### Locating the pressure at which WBiI (P-6m2) attains a target density of states near the Fermi level

The question addressed is which pressure brings the density of states near the Fermi level of WBiI (P-6m2) to 0.869 states/eV per atom, within 0.004 states/eV per atom. Answers are obtained from LDA calculations carried out in PySCF 2.15.1. Prior to these calculations, all structures were relaxed with rev-vdW-DF2. Within this study, a crystal can be evaluated at 0, 1, 2 and 4 GPa only.

At 0 GPa, the initial calculation yields 0.918 states/eV per atom.

The initial calculation was made at an extreme setting and produced a value above the target. This leaves only settings on one side, and the search proceeds to 1 GPa, for which the result is 0.891 states/eV per atom.

A straight line through the last two results reaches the target at about 1.8 GPa. The nearest available setting, 2 GPa, gives 0.871 states/eV per atom.

With this result inside the tolerance, the search is complete after three runs.